Candidates: 12 crystals that contain carbon. Target density: 9.25 g/cm³, within 0.50 g/cm³. Method: revTPSS in VASP, one candidate at a time.

The table below gives the known mean atomic mass of each candidate.

```
candidate  structure  mean atomic mass (u)
Sc2BC2        I4/mmm                    25
W2C        CdI2 type                   127
Ge8Pb3C           Pm                   101
Zr2NbCN2       P-3m1                    53
W2C             Pbcn                   127
MgNi3C         Pm-3m                    42
In2Ni6C        Fm-3m                    66
Ge4Sn3C          R3m                    82
HfWSiC           R3m                   101
Nb2AlC      P6_3/mmc                    56
Ti2VC3         P-3m1                    30
HfTiAsC         P3m1                    78
```

For crystals that contain carbon, mean atomic mass and density tend to rise together. Earlier results show a higher mean atomic mass mostly paired with a higher density. This steers the choice. The first candidate is Ti2VC3. Its density comes out at 5.24 g/cm³. This undershoots. The search turns to In2Ni6C, whose mean atomic mass is higher at 66 u. The result is 9.42 g/cm³. This is the crystal sought. The search ends.